# The minimum direct gap of crystals of space group Immm: finding a match to a target

With PBE in GPAW, the minimum direct gap of 9 crystals of space group Immm is calculated in turn to find one within 0.060 eV of 0.419 eV. For each candidate, the volume per atom is known from earlier calculations:

```
candidate  volume per atom (Å³)
Sc4InN5                   11.75
Ti3GeO8                   10.48
Pb5Se2S3                  28.16
TiSi2SnO8                  9.82
Sc2AlN3                   10.55
Sr2NiTeO6                 14.91
Ge3SnO8                   10.46
BaCa2F6                   16.10
Pb3Se2S                   28.94
```

For crystals of space group Immm, earlier results link a larger volume per atom to lower values of minimum direct gap in most cases, which guides the choice of candidate. First comes Sc4InN5, which gives 0.837 eV. This is above the target. A candidate with a larger volume per atom should help, and Sr2NiTeO6 has one, at 14.91 Å³. Its result is 1.003 eV. The result for Sr2NiTeO6 moved away from the target, against the rule of thumb, so the volume per atom is not all that counts. The search goes on. Since the value exceeds the target, the next candidate should have a larger volume per atom. I chose BaCa2F6 (16.10 Å³) and obtained 6.813 eV. BaCa2F6 does not follow the rule of thumb: its result is further from the target. Other factors besides the volume per atom play a part, and the search continues. Since the result exceeds the target, the search turns to Pb3Se2S, whose volume per atom is larger, at 28.94 Å³. Its result is 0.383 eV. This crystal is the one looked for, found after four runs.